Calculations with PBEsol in VASP were run to find the strain along [001] under uniaxial stress that brings the uniaxial stress of Mn3GaCo3Ge (P4mm) to -0.610 GPa, within 0.070 GPa. Calculations can only be run at -2, -1, +1 and +2 %.

Starting at +2 %, the calculation yields 0.758 GPa. It is known that more stretching needs more tensile stress. As the current value is too high, the next setting is +1 %, and it gives 0.402 GPa. From a linear estimate through the last two runs, the target lies at about -1.8 %. The closest setting, -2 %, gives -0.603 GPa. With this, the search is complete after three runs.